This search looked for a crystal among 11 crystals that contain zinc whose band gap was 0.5 eV to within 0.1 eV. Each candidate was calculated separately with optPBE-vdW in VASP 6.6.1. Earlier calculations had already given mean nearest-neighbour distance for every candidate. These values are listed below.

| candidate | mean nearest-neighbour distance (Å) |
|---|---|
| ZnCdTe2 (P3m1) | 2.74 |
| ZnCd2Se3 (I2_12_12_1) | 2.63 |
| ZnInPTe (R3m) | 2.51 |
| Zn2GaPN4 (I-4) | 1.81 |
| ZnS (P6_3mc) | 2.37 |
| ZnCd5Se6 (C2) | 2.66 |
| InGaZnO4 (R3m) | 2.01 |
| ZnAlSeN (R3m) | 2.12 |
| ZnCu2GeTe4 (I-4) | 2.62 |
| ZnInSbTe (R3m) | 2.73 |
| ZnAlPSe (R3m) | 2.40 |

Earlier results for crystals that contain zinc showed that those with a larger mean nearest-neighbour distance mostly had a smaller band gap. This guided the choice of candidates.

Zn2GaPN4 was calculated first and gave 2.3 eV. Being too high, the value called for a crystal with a larger mean nearest-neighbour distance. ZnAlPSe, at 2.40 Å, was chosen and gave 1.9 eV. The value was too high. The search moved to a larger mean nearest-neighbour distance with ZnCdTe2 (2.74 Å), which gave 0.5 eV. With a result within the tolerance around the target of 0.5 eV, this crystal was taken as the match after three runs.